# The pressure required for a prescribed mean nearest-neighbour distance in AlInO3 (P6_3/mmc)

The aim is to find the pressure at which the mean nearest-neighbour distance of AlInO3 (P6_3/mmc) equals 1.924 Å to within 0.001 Å. I use LDA calculations carried out with CP2K 2026.2. The settings available to me were 0, 1.5, 3 and 4.5 GPa, and I have no results in between.

At 3 GPa, the first calculation yields 1.915 Å. At this point my result was too low. It is known that pressure usually brings the atoms closer together, so the next setting I chose was 1.5 GPa, and it yielded 1.919 Å. The last two runs, joined by a straight line, put the target at roughly −0.4 GPa. At 0 GPa, the nearest available setting, I find 1.924 Å. The result agrees with 1.924 Å within the tolerance, which concluded the search. In total I made three runs.